At which share of Cd replaced by Hg does the volume per atom of CdTe (zinc blende) come to 33.09 Å³, within 0.03 Å³? We answer this with LDA calculations in GPAW. Runs are available at 0, 25, 50 and 75 % and at no other setting.

At 25 %, the first calculation yields 32.71 Å³. The result is too low. One point does not fix the direction, so we test 0 %, which yields 32.55 Å³.

The linear estimate from the last two runs points to about 84 %, so we run at 75 %, the closest available setting. It yields 33.07 Å³. The result lies within the tolerance, which ends the search after three runs.